The question was at which biaxial strain in the (010) plane the density of VNi2 (Immm) reached 8.516 g/cm³, within 0.010 g/cm³. We answered it with PET-OMAD-S calculations in UPET. Runs were possible only at -1.5, -0.75, 0, +0.75 and +1.5 %.

First we tried +1.5 %. That gave 8.390 g/cm³. The current value was too low. The next step followed from the fact that stretching a crystal usually lowers its density. We chose 0 %. It gave 8.487 g/cm³. We drew a straight line through the last two results. It hit the target near -0.45 %. We ran the closest setting, -0.75 %, and got 8.537 g/cm³. No setting met the tolerance. The target of 8.516 g/cm³ lay between the results of two neighbouring settings, -0.75 % and 0 %. Of the two, -0.75 % came closer, with 8.537 g/cm³. Joining the two results by a straight line gave about -0.43 % for the target.